To find the strain along [1-100] under uniaxial stress at which the uniaxial stress of ZrW5N6 (P-31m) is -4.1 GPa, within 0.4 GPa, I ran a series of calculations with PET-OMAD-S in UPET 0.3.1. Runs are possible only at -1, -0.5, +0.5 and +1 %, so that is the set of settings to choose from.

The first run, at -0.5 %, gave -2.0 GPa. Since the value was too high and more stretching needs more tensile stress, the sensible next step was -1 %. It gave -4.2 GPa. This run, at -1 %, gave -4.2 GPa, which is close enough to -4.1 GPa, and so two runs were enough.